### Volume per atom of SrSn2PbO6 (Amm2) as a function of strain along [010] under uniaxial stress

At which strain along [010] under uniaxial stress does the volume per atom of SrSn2PbO6 (Amm2) reach 13.81 Å³, within 0.02 Å³? This is determined by calculations with MACE-MPA-0 in MACE 0.3.16. No settings other than -1.5, 0, +1.5 and +3 % were considered in the calculations.

First, a run at 0 % is performed, giving 13.92 Å³. The next run used −1.5 %, which gave 13.81 Å³. This setting was chosen on the side indicated by physics, since stretching a crystal usually gives it more volume and the preceding value was too high. The deviation from the target is within the tolerance. The search was therefore closed.